**Finding the thickness of a film with (001) faces at which MgF2 (rutile) reaches a target surface energy**

In this protocol the thickness of a film with (001) faces is varied until the surface energy of MgF2 (rutile), calculated with PET-MAD-S 1.6 in UPET, matches 1.184 J/m² within 0.003 J/m². Runs are available at 4.6, 7.6, 10.7 and 13.7 Å and at no other setting.

We begin at 4.6 Å, where the calculation yields 1.272 J/m².

With the first run placed at the outermost setting and its result above the target, every remaining candidate lies on one side. The next step is 7.6 Å, and it gives 1.210 J/m².

Moving on in the same direction, as the last step did not go far enough, we calculate at 10.7 Å and obtain 1.191 J/m².

The change moved the value toward the target without reaching it. The next run is therefore made further on, at 13.7 Å, and yields 1.184 J/m².

With this value inside the tolerance, the search is complete after four runs.